**Search for the pressure that gives GeSb2Se4 (I-4m2) a target mean nearest-neighbour distance**

At which pressure does the mean nearest-neighbour distance of GeSb2Se4 (I-4m2) come to 2.8392 Å, within 0.0010 Å? Calculations with PBE, run in VASP 6.6.1, are used to answer this. Runs can be performed at the following settings only: 0, 0.5, 1 and 1.5 GPa.

The first run is made at 0.5 GPa. Result: 2.8313 Å. The value so far is too low. Since pressure usually brings the atoms closer together, 0 GPa was run next. It gave 2.8392 Å. This is close enough to the target. The search was completed in two runs.